For TiW (Cmmm), the strain along [001] under uniaxial stress was sought at which the calculated minimum optical phonon frequency equals 77 cm⁻¹ within 1 cm⁻¹. All runs used EAM in LAMMPS 22 Jul 2025. At 0, +1.2, +2.4 and +3.6 %, and at no other setting, runs could be performed.

The search begins at 0 %, where the result is 99 cm⁻¹. The first run was made at one end of the available range, and its result was too high. Only settings on one side of it therefore remain, and the next run uses +2.4 %, which gives 86 cm⁻¹. From a straight line through the two most recent results, the target should be met at roughly +4.1 %. At +3.6 %, the nearest available setting, the result is 77 cm⁻¹. Since this is within the tolerance, no further runs are needed, and the search is complete after three runs.